One of 11 crystals of space group Cmc2_1 with a mean nearest-neighbour distance of 1.919 Å, within a tolerance of 0.040 Å, is sought. The candidates are calculated in turn with PBEsol, using VASP. The candidates are listed below together with their mean atomic mass, which is already known.

| candidate | mean atomic mass (u) |
|---|---|
| Ba2CdAs2 | 107.4 |
| Ba2PbSb2 | 145.1 |
| In2BN3 | 47.1 |
| Ti3N2O3 | 27.5 |
| CoO | 37.5 |
| Ga2InP3 | 57.9 |
| YInPb2Se5 | 112.6 |
| BaCuF4 | 46.1 |
| Pd2As | 95.9 |
| Ba2PbP2 | 108.8 |
| Ba2PbAs2 | 126.3 |

The selection makes use of the observation, from earlier results for crystals of space group Cmc2_1, that a higher mean atomic mass is mostly accompanied by a larger mean nearest-neighbour distance.

The calculation is first performed for Ba2PbSb2, yielding a mean nearest-neighbour distance of 3.185 Å. To lower the result, a crystal with a lower mean atomic mass is required, and BaCuF4, with 46.1 u, is selected. It gives 2.085 Å. A straight line through the last two results places the target at a mean atomic mass of about 31.2 u. Of the candidates left, Ti3N2O3 comes nearest, with 27.5 u, and it gives 1.921 Å. This crystal is therefore the one that was sought, and the search ends.